### Looking through crystals of space group Pm-3m for the right maximum zone-centre phonon frequency without LO shift

This example shows how to search 10 crystals of space group Pm-3m for a maximum zone-centre phonon frequency without LO shift of 215 cm⁻¹, to within 20 cm⁻¹, by calculating the maximum zone-centre phonon frequency without LO shift of one candidate at a time with PET-OMat-S in UPET 0.3.1.

Before we begin, it helps to look at the volume per atom of each candidate, known from earlier calculations.

```
candidate  volume per atom (Å³)
TiCo3C                    10.58
Zn4TeSe3                  20.75
Mg3InC                    18.22
Mg3ZnTe4                  26.15
Mg3ZnS4                   17.58
Mn15Co                    11.39
LaB6                      10.25
Mg3ZnSe4                  20.58
Sr3PCl3                   31.69
Ti3CdC                    15.28
```

A helpful pattern from earlier results on crystals of space group Pm-3m is that a larger volume per atom usually comes with a lower maximum zone-centre phonon frequency without LO shift. We follow it when choosing. We start with Mg3ZnTe4, whose maximum zone-centre phonon frequency without LO shift comes out as 175 cm⁻¹. That falls short of the target, so we choose a candidate with a smaller volume per atom, namely Zn4TeSe3 at 20.75 Å³. The calculation gives 151 cm⁻¹. With Zn4TeSe3, we have moved away from the target despite the rule of thumb. The volume per atom alone does not decide the result, and we carry on searching. We are below the target, so we go to Mg3ZnSe4, whose volume per atom is smaller at 20.58 Å³. This gives 212 cm⁻¹. This lies within the tolerance, so we have found our crystal after three runs.